Calculations with PBEsol in the unnamed plane-wave code were used to find the pressure at which Nb3CrN4 (Imm2) has a lattice parameter b of 11.0767 Å, within 0.0090 Å. Runs can be performed at 0, 3, 6 and 12 GPa, and at no other setting.

At 3 GPa, the first calculation gave 11.1256 Å.

So far the result is too high. It is known that pressure usually shortens the lattice parameters. The search therefore moves to 12 GPa. There the value is 11.0537 Å.

Because the target lies between the results for 3 GPa and 12 GPa, we chose 6 GPa in between. This run gave 11.1007 Å.

No available setting meets the tolerance. The results for 6 GPa and 12 GPa, two adjacent settings, lie on either side of 11.0767 Å. The better of these is 12 GPa, giving 11.0537 Å. Interpolating linearly between them, the target would be reached at about 9.1 GPa.